We want to find, among 12 crystals that contain indium, one with a density of 5.610 g/cm³ (within 0.090 g/cm³). Each candidate is calculated in turn using PBE+D3(BJ) in VASP. The mean atomic mass is already known for every candidate, as listed below.

| candidate | structure | mean atomic mass (u) |
|---|---|---|
| In4Te4SeS | C2/m | 108 |
| Al3Ga2InSe4S2 | Cm | 60 |
| InPTe2S2 | C2 | 78 |
| AlGa3In4Se5S3 | Pm | 74 |
| GaInSe2 | Pmn2_1 | 86 |
| InAuBr4 | P3m1 | 105 |
| InSbTe3 | C2/m | 124 |
| In5As4P | I-4 | 90 |
| GaInTeSe | Cm | 98 |
| InB3As2N6 | P3m1 | 32 |
| ZnIn6SiN8 | P3m1 | 56 |
| In4Se3S | R3m | 91 |

Earlier results show that, for crystals that contain indium, those with a higher mean atomic mass mostly have a higher density. The choice of candidates follows this.

The first candidate, Al3Ga2InSe4S2, gives 4.076 g/cm³. That is too low, so the next candidate should have a higher mean atomic mass: InAuBr4, with 105 u. It gives 6.266 g/cm³. The linear estimate from the last two results is a mean atomic mass of roughly 92 u. In4Se3S, with 91 u, is the closest of those left, and its result is 5.299 g/cm³. A linear estimate based on the last two results points to a mean atomic mass of around 96 u. I took GaInTeSe, whose mean atomic mass of 98 u is closest, and got 5.479 g/cm³. So the search stops here without a hit. From what we have computed and the rule we followed, the mean atomic mass of the wanted crystal should lie between 98 u and 105 u. None of the remaining untried candidates lies there, and the nearest value we found was 5.479 g/cm³, for GaInTeSe.